Adjusting the biaxial strain in the (0001) plane to obtain the required minimum direct gap in Ge3N4 (P6_3/m)

Using Quantum ESPRESSO with PBE, a series of runs is made to locate the biaxial strain in the (0001) plane at which the minimum direct gap of Ge3N4 (P6_3/m) matches 2.572 eV to within 0.030 eV. The geometries used here are not relaxed with the same method as the properties. They come from an earlier relaxation with PBEsol. Runs may be carried out at -4.5, -3, -1.5 and 0 %, and at no other settings.

The search begins at 0 %, where the value is 2.006 eV.
The first run was made at one end of the range of settings, and its value came out too low. Only settings on one side of it therefore remain, so -3 % was run next, giving 2.466 eV.
Continuing in the same direction, since the last step did not go far enough, a run at -4.5 % gives 2.566 eV.
This falls within tolerance, so the search is complete after three runs.